Target: a volume per atom of 12.88 Å³, within 0.80 Å³, among 11 crystals of space group Cmc2_1. Candidates are calculated one at a time with PBE in VASP. The table lists the mean atomic mass of each candidate, known beforehand.

| candidate | mean atomic mass (u) |
|---|---|
| MgGe2N3 | 35.26 |
| Zn2CdSeS2 | 64.38 |
| Cs2S3 | 72.40 |
| Al3BSb2 | 55.88 |
| MgCd2O3 | 49.52 |
| Ge2P3 | 47.64 |
| Ga2BAs3 | 62.50 |
| Si2Bi2Se | 110.62 |
| Ga2InAs3 | 79.84 |
| Mg2GeN3 | 27.21 |
| Sc2BSb3 | 77.67 |

Earlier results for crystals of space group Cmc2_1 show that those with a higher mean atomic mass mostly have a larger volume per atom. This guides the choice of candidates.

Starting with Si2Bi2Se, the calculation gives 31.62 Å³. Too high. Next is Al3BSb2, with the lower mean atomic mass of 55.88 u, giving 23.78 Å³. A candidate with a lower mean atomic mass should bring the value down. The next one is Mg2GeN3, whose mean atomic mass is 27.21 u, and it gives 12.48 Å³. With a target of 12.88 Å³, this crystal meets the criterion, and no further crystals are needed.